Calculations with VASP 6.6.1 at the PBE level were used to find the strain along [1-100] under uniaxial stress for which the uniaxial stress of TiTaC2 (R-3m) lies within 1.0 GPa of 11.2 GPa. Only a fixed set of settings could be run, namely -2.4, -1.2, +1.2 and +2.4 %.

I began at −1.2 %, which gave −6.1 GPa. It is known that more stretching needs more tensile stress. Because the current value was too low, this pointed to +1.2 % as the next setting, and the run there gave 5.8 GPa. A linear estimate from the last two results puts the target near +2.3 %. I used the closest available setting, +2.4 %, which gave 11.4 GPa. Since this value lies within the tolerance, no further runs were needed, and the search took three runs in total.